**Adjusting share of Ga replaced by B to reach a target density in AlGa3In2As6 (Cm)**

Target: a density of 5.258 g/cm³ for AlGa3In2As6 (Cm), within 0.003 g/cm³. Setting varied: share of Ga replaced by B. Method: PET-MAD-S 1.6 in UPET. Keep in mind that the calculations are available at 0, 33.3, 66.7 and 100 % and at no other settings.

The first run, at 33.3 %, gives 5.209 g/cm³. The value is below the target. With only one point we cannot tell the direction, so we try 0 %, which gives 5.139 g/cm³. A linear estimate from the last two runs puts the target near 57 %. We run at 66.7 %, the closest available setting, and get 5.250 g/cm³. The last step went the right way but not far enough. Going further, to 100 %, gives 5.257 g/cm³. That result is close enough to the target, and the search ends.